Selecting a crystal from crystals of space group Pmm2 by its minimum direct gap

Goal: one of 12 crystals of space group Pmm2 with a minimum direct gap of 2.634 eV, within 0.060 eV. Candidates are calculated singly with TPSS in VASP 6.6.1. The table gives the volume per atom of each candidate, taken from earlier calculations.

```
candidate	volume per atom (Å³)
Sr2NbBiO6	17.263
AlInSbAs	29.239
BaPbAsBr	48.157
BaSn2PbO6	14.137
Al7GaN8	10.679
BaPbPI	49.088
BaSrHfTiO6	13.471
MgCdSnO3	17.874
Sr2NbSbO6	16.425
Zn4TeSeS2	22.593
BaPbPBr	46.246
AlInAsP	24.586
```

The choice follows what earlier results show for crystals of space group Pmm2, namely that the minimum direct gap tends to fall as the volume per atom rises. The first candidate is Zn4TeSeS2, with a minimum direct gap of 1.316 eV. Below the target. A crystal with a smaller volume per atom comes next, Al7GaN8 with 10.679 Å³, giving 3.222 eV. From the last two results, a linear estimate puts the target at a volume per atom of about 14.354 Å³. Among the remaining crystals, BaSn2PbO6 is closest with 14.137 Å³. It gives 1.862 eV. Drawing a straight line through the last two points, I expect the target near a volume per atom of 12.174 Å³. I take BaSrHfTiO6, at 13.471 Å³ the nearest one left, and get 2.599 eV. With this crystal the search is complete after four runs.